At what biaxial strain in the (110) plane does the in-plane stress of BaYAs (I4/mmm) reach -1.3 GPa, within 0.2 GPa? Calculations with PBE in VASP answer this. We may pick from -2, -1, +1 and +2 %. No other setting can be run.

At -2 %, the first run gives -2.6 GPa.

We know that more stretching needs more tensile stress. The current value is too low. This points to +1 % as the next setting. The result is 1.2 GPa.

By a straight line through the last two points, the target lies at about -1.0 %. The run at -1 %, the nearest setting, gives -1.2 GPa.

It meets the tolerance. In total the search took three runs.